## Locating a chosen Debye temperature among crystals that contain tellurium

Which of 10 crystals that contain tellurium has a Debye temperature of 177 K, within 1 K? To find out, the Debye temperature is calculated with bond-order in LAMMPS for one candidate at a time. The table that follows lists the volume per atom of each candidate, taken from earlier calculations.

```
candidate          volume per atom (Å³)
Cd2TeSe (Pmn2_1)                 30.582
Cd5Te4Se (R3m)                   32.661
ZnCdTe2 (P3m1)                   30.706
ZnCdTe2 (I-42d)                  30.524
Cd2TeSe (R3m)                    30.657
ZnCd2Te3 (Cm)                    31.681
Zn4CdTe5 (R3m)                   28.580
ZnCd4Te5 (Imm2)                  32.606
Cd4TeSe3 (P-43m)                 29.082
ZnCd2Te3 (Cmc2_1)                31.686
```

In the search that follows, one guide is the trend seen earlier for crystals that contain tellurium: where the volume per atom is larger, the Debye temperature is mostly lower.

We begin with Cd2TeSe (R3m), which gives 185 K.

Above the target as it is, this result calls for a crystal with a larger volume per atom. The choice falls on ZnCd4Te5, with 32.606 Å³, which gives 182 K.

The result lies above the target. The next candidate therefore has a larger volume per atom, namely Cd5Te4Se at 32.661 Å³, and gives 177 K.

Since this falls within the tolerance, the search is complete and this crystal is the answer.